The question here is at which strain along [001] under uniaxial stress the transverse strain of CrSBr (Pmmn) reaches -0.14 %, within 0.01 %, and calculations with LDA in CP2K 2026.2 are used to answer it. The calculations, however, can be carried out only at the settings -1.6, -0.8, +0.8 and +1.6 %, and the answer must therefore be sought among these values.

The first run, at -0.8 %, gives 0.08 %.

It is known that a crystal that is stretched in one direction usually shrinks across it. With the current value too high, this fixes the side on which the search must continue, and the run with +0.8 % returned -0.07 %.

Taking the last two results as lying on a straight line gives an estimate of about +1.55 % for the target. The closest setting available is +1.6 %, where the calculation gives -0.13 %.

The result falls within the tolerance of the target, and the search is complete after three runs.

The runs described above are collected in the following table in the order in which they were carried out.

```
strain (%),transverse strain (%)
-0.8,0.08
0.8,-0.07
1.6,-0.13
```